Calculations with rev-vdW-DF2 in CP2K are used to find the strain along [11-20] under uniaxial stress at which the volume per atom of ScAlO3 (R3m) is 10.463 Å³, within 0.008 Å³. Calculations can be carried out only at -2, -1, 0, +1 and +2 %.

Starting at 0 %, the calculation returns 10.525 Å³. The current value is too high. It is known that stretching a crystal usually gives it more volume. The search therefore moves to -1 %, which yields 10.486 Å³. The straight line through the two most recent results meets the target at roughly -1.6 %. At -2 %, the nearest setting that can be used, the calculation gives 10.446 Å³. No available setting meets the tolerance. The neighbouring settings -2 % and -1 % bracket the target of 10.463 Å³, and of these -2 % comes closest, with 10.446 Å³. Interpolating linearly between them gives an estimate of about -1.6 %.